At which share of Ca replaced by Sr does the density of Ca3AsBr3 (Pm-3m) come to 3.855 g/cm³, within 0.020 g/cm³? This was determined from PET-OMat-S calculations in UPET. Only the settings 0, 33.3, 66.7 and 100 % are accessible in the present set of runs.

A first calculation at 66.7 % results in 3.700 g/cm³.

A second run at 33.3 %, made because the first value was too low and the direction not yet known, yields 3.556 g/cm³.

That step moved away from the target. Reversing direction to 100 % yields 3.845 g/cm³.

This lies within the tolerance, and the search for 3.855 g/cm³ ended after three runs.